This section describes a search among 10 crystals of four elements for a mean nearest-neighbour distance of 2.728 Å, with a tolerance of 0.030 Å. Calculations are performed with MACE-MPA-0 in MACE, one candidate at a time. The candidates are listed below together with their mean atomic mass, which is known beforehand.

\begin{tabular}{lrr}
\hline
candidate & structure & mean atomic mass (u) \\
\hline
Al5NiCuPt2 & P3m1 & 71.9 \\
BaSrHf2S6 & P-6m2 & 77.4 \\
HfTiCrN3 & Imm2 & 53.4 \\
RbNbNCl & P-6m2 & 57.0 \\
Fe4Co4CN & P4/mmm & 48.5 \\
TiMoCN & P3m1 & 42.5 \\
Mn2ZnCdS4 & Pm & 52.0 \\
Y2PBrCl2 & Pmmm & 59.9 \\
TaNb2CN2 & P3m1 & 67.8 \\
ScInB2O6 & R-3 & 27.7 \\
\hline
\end{tabular}

Earlier results for crystals of four elements show that those with a higher mean atomic mass mostly have a larger mean nearest-neighbour distance. This is used to guide the choice of candidates.

1. A first calculation is made for TaNb2CN2, yielding 2.238 Å.
2. This result is below the target, so a crystal with a higher mean atomic mass is taken next: BaSrHf2S6, whose mean atomic mass is 77.4 u. It gives 2.722 Å.

With this result inside the tolerance, the crystal is identified as the one sought, after two runs.